Finding the thickness of a film with (10-10) faces that gives CdS (wurtzite) a chosen band gap

For CdS (wurtzite), we search for the thickness of a film with (10-10) faces that brings the band gap to 3.08 eV, accepting any result within 0.03 eV. All runs use PBE0@PBE in GPAW 26.7.0. The crystal structures used here had been relaxed beforehand with PBEsol. Runs are available at 3.6, 7.2, 10.7 and 14.3 Å and at no other settings.

We begin at 7.2 Å and obtain 3.23 eV. The result is higher than wanted. Which way to move is not yet known from one run, so the next calculation is at 10.7 Å. It gives 3.08 eV. With this result inside the tolerance, we stop after two runs.